Locating a prescribed mean nearest-neighbour distance within crystals that contain zinc

Target: a mean nearest-neighbour distance of 2.500 Å, within 0.030 Å. Candidates: 16 crystals that contain zinc. Method: PET-OMat-S in UPET, one candidate per run.

Known beforehand for all candidates is the mean atomic mass, given here:

| candidate | structure | mean atomic mass (u) |
|---|---|---|
| Zn2SeS | Pmn2_1 | 60.45 |
| K4ZnSeC | R3m | 44.68 |
| ZnNi3C | Pm-3m | 50.69 |
| ZnCdW2Se8 | P2 | 98.10 |
| Zn2HgSe3 | P1 | 94.71 |
| KZnSb | P6_3mc | 75.41 |
| Mg7ZnTe2Se6 | Amm2 | 60.28 |
| Zn7Cu3 | C2 | 64.83 |
| Mg2Zn2HgTe5 | R3m | 101.80 |
| K2Zn2CO | P-6m2 | 39.49 |
| ZnInSiN3 | Cc | 41.72 |
| Cu2ZnSnSe4 | Ama2 | 78.38 |
| ZnCd2Te2Se | I-4m2 | 104.06 |
| Zn2SeS | P-4m2 | 60.45 |
| Sc2ZnSe4 | spinel | 67.31 |
| TiZnCu2S4 | I-4 | 46.07 |

The search is guided by earlier results for crystals that contain zinc, in which a higher mean atomic mass mostly came with a larger mean nearest-neighbour distance.

The first candidate is Cu2ZnSnSe4. Its mean nearest-neighbour distance comes out as 2.452 Å.

Too low. A crystal with a higher mean atomic mass is chosen, Zn2HgSe3 (94.71 u), and gives 2.497 Å.

Zn2HgSe3 meets the target of 2.500 Å with 2.497 Å, after two runs.